## A search among crystals of space group C2 for a given density

Among 15 crystals of space group C2, we look for a density of 4.5 g/cm³, within 0.3 g/cm³, and run PBEsol in the unnamed plane-wave code on one candidate at a time. We start from the mean atomic mass, which the table gives for each candidate.

<table>
<tr><th>candidate</th><th>mean atomic mass (u)</th></tr>
<tr><td>TiWSi2Ge2</td><td>72.2</td></tr>
<tr><td>Lu4S5O</td><td>87.6</td></tr>
<tr><td>TiNbSi3Ge</td><td>49.6</td></tr>
<tr><td>CuAuSn6Bi2</td><td>139.1</td></tr>
<tr><td>Cu2B2SeS3</td><td>40.5</td></tr>
<tr><td>Ti2NiSi2Ge</td><td>47.2</td></tr>
<tr><td>HfSi2O6</td><td>36.7</td></tr>
<tr><td>FePdSnPb3</td><td>150.4</td></tr>
<tr><td>Mg3Si2GeP6</td><td>32.3</td></tr>
<tr><td>KCuH2O2</td><td>22.8</td></tr>
<tr><td>Al2Au2SeS3</td><td>77.9</td></tr>
<tr><td>CoPd5C2</td><td>76.9</td></tr>
<tr><td>SnSiO4</td><td>35.1</td></tr>
<tr><td>Mg6TeS5</td><td>36.1</td></tr>
<tr><td>NbNiSi2Ge2</td><td>58.8</td></tr>
</table>

Earlier results for crystals of space group C2 show that those with a higher mean atomic mass mostly have a higher density. This guides the choice of candidates.

The search starts with FePdSnPb3 and yields 11.6 g/cm³. Too high. The next candidate, NbNiSi2Ge2, has a lower mean atomic mass (58.8 u) and yields 6.7 g/cm³. Since the value lies above the target, we choose a lower mean atomic mass and calculate Mg3Si2GeP6 (32.3 u), which gives 2.6 g/cm³. A linear estimate from the last two results suggests a mean atomic mass of about 44.6 u. Among those left, Ti2NiSi2Ge is nearest, at 47.2 u. Its result is 5.6 g/cm³. From a linear estimate, the target lies at a mean atomic mass of about 41.7 u. Among the candidates left, Cu2B2SeS3 is closest with 40.5 u, giving 4.7 g/cm³. This crystal is the one the search looks for, so it ends here.